The band gap of Al5As3P2 (R3m) should come to 1.442 eV, within 0.008 eV. The biaxial strain in the (0001) plane that achieves this is sought with PBE+D3(BJ) in CP2K. Runs are possible only at -1, -0.5, 0, +0.5 and +1 %.

Run one: −0.5 %, giving 1.393 eV. That is too low. One run cannot show which way to go, so a second one follows at +0.5 %. It gives 1.477 eV. Drawing a straight line through the last two results puts the target at about +0.08 %. The run at 0 %, the nearest setting, gives 1.438 eV. Close enough to 1.442 eV. The search stops after three runs.

Below, each run from the text above appears in sequence.

| strain (%) | band gap (eV) |
|---|---|
| −0.5 | 1.393 |
| 0.5 | 1.477 |
| 0 | 1.438 |